# Searching crystals of space group Pmc2_1 that contain sulfur for a target mean nearest-neighbour distance

The question is which of 9 crystals of space group Pmc2_1 that contain sulfur comes within 0.02 Å of a mean nearest-neighbour distance of 2.36 Å. Calculations with PET-OMat-S+D3(BJ) in UPET check one candidate at a time. Already known for each candidate is the mean atomic mass, listed here:

| candidate | mean atomic mass (u) |
|---|---|
| W2Se3S | 106.1 |
| Sn2SeS3 | 68.8 |
| Cd2SeS | 84.0 |
| W2TeS3 | 98.6 |
| Hg2SeS | 128.1 |
| Bi2SeSCl2 | 100.0 |
| Zn2SeS | 60.4 |
| H4CSN2 | 9.5 |
| BiSbS2I2 | 108.1 |

The choice follows a trend seen in earlier results for crystals of space group Pmc2_1 that contain sulfur. Those with a higher mean atomic mass mostly have a larger mean nearest-neighbour distance.

1. We start with BiSbS2I2. Its mean nearest-neighbour distance comes out as 2.77 Å.
2. Since the value is too high, we choose Cd2SeS, whose mean atomic mass is lower at 84.0 u. Its result is 2.57 Å.
3. The linear estimate from the last two results is a mean atomic mass of about 58.7 u. The nearest remaining candidate is Zn2SeS, at 60.4 u, which gives 2.36 Å.

That is within the tolerance, so this crystal is the one sought. The search stops here.